Among 13 crystals that contain oxygen, one with a volume per atom of 19.4 Å³, within 0.3 Å³, was sought. Each candidate was calculated in turn with PBE in VASP 6.6.1. The table below lists the known mean atomic mass of each candidate.

| candidate | mean atomic mass (u) |
|---|---|
| ScWSe2O2 (Cmmm) | 69.8 |
| Hg2O (Pmmm) | 139.1 |
| Hg2O (Cmcm) | 139.1 |
| IrO (P4/mmm) | 104.1 |
| Zn5O2 (P3m1) | 51.3 |
| Ta2SiO3 (P6/mmm) | 73.0 |
| Ho2O (Cm) | 115.3 |
| CdTeO4 (P6/mmm) | 50.7 |
| Zn3SnO3 (P1) | 51.8 |
| GeSn2O2 (I4/mmm) | 68.4 |
| Zn2SnO3 (P-3) | 49.6 |
| Hf3Ta2O (Fmmm) | 152.2 |
| InW2O6 (Fm-3m) | 64.3 |

The choice was guided by earlier results for crystals that contain oxygen, in which a higher mean atomic mass mostly went with a larger volume per atom. The first candidate was InW2O6, with a volume per atom of 13.4 Å³. The value was below the target. A higher mean atomic mass was needed, and Ho2O, at 115.3 u, gave 19.2 Å³. This was the crystal that was sought, and the search stopped after two runs.